A wanted volume per atom for Cs2PbCl6 (Fm-3m) by adjusting the biaxial strain in the (001) plane

Calculations with PET-MAD-S 1.6+D3(BJ) in UPET are used to find the biaxial strain in the (001) plane at which the volume per atom of Cs2PbCl6 (Fm-3m) equals 31.797 Å³ within 0.070 Å³. Only the settings -2.4, -1.2, 0, +1.2 and +2.4 % are available for calculation, and no values in between can be run.

The first run, at 0 %, gives 31.300 Å³.
It is known that stretching a crystal usually gives it more volume. Because the current value is too low, the next run used +1.2 % and obtained 31.604 Å³.
Drawing a straight line through the last two results puts the target near +2.0 %. The run at +2.4 %, the nearest setting, gives 31.963 Å³.
The search ends without a match. The target of 31.797 Å³ lies between the results for +1.2 % and +2.4 %, which are adjacent settings, yet both miss the tolerance. Of the two, +2.4 % comes closest with 31.963 Å³. Linear interpolation puts the target near +1.8 %.